The search covers 9 films with (10-10) faces. The target is a surface energy of 2.72 J/m² with a tolerance of 0.09 J/m², and each candidate is calculated singly with MACE-MPA-0 in MACE. For each candidate, earlier calculations provide the mean nearest-neighbour distance. They are summarised below.

```
candidate	crystal structure	film	mean nearest-neighbour distance (Å)
Pb(10-10)	hcp	9.0 Å	3.423
HfTa2C3(10-10)	P-3m1	8.3 Å	2.114
Hf2CO(10-10)	R-3m	4.7 Å	2.110
TaSiC2(10-10)	P6_3mc	8.4 Å	1.908
CuPd3Sn4(10-10)	P-3m1	10.7 Å	2.690
Cr2GaC(10-10)	P6_3/mmc	12.3 Å	2.106
In3Sb2As(10-10)	P-3m1	10.6 Å	2.859
Al5GaN6(10-10)	P31m	14.1 Å	1.879
ZrRuP(10-10)	P-62m	5.6 Å	2.514
```

Earlier results for films with (10-10) faces show that the mean nearest-neighbour distance and the surface energy mostly move in opposite directions. This trend guides the choice of candidates.

The search starts with Pb(10-10), which gives 0.28 J/m². The value falls short of the target, so the search moves to a smaller mean nearest-neighbour distance. The next candidate, HfTa2C3(10-10), has 2.114 Å. It yields 3.39 J/m². A linear estimate based on the two most recent results suggests a mean nearest-neighbour distance of about 2.396 Å. The nearest remaining crystal is ZrRuP(10-10), whose mean nearest-neighbour distance is 2.514 Å. It gives 2.02 J/m². The search ends without a match. The results so far and the rule that guided the search put the mean nearest-neighbour distance of the wanted crystal between 2.114 Å and 2.514 Å. None of the untried candidates falls in that range. The closest result was that of HfTa2C3(10-10), at 3.39 J/m².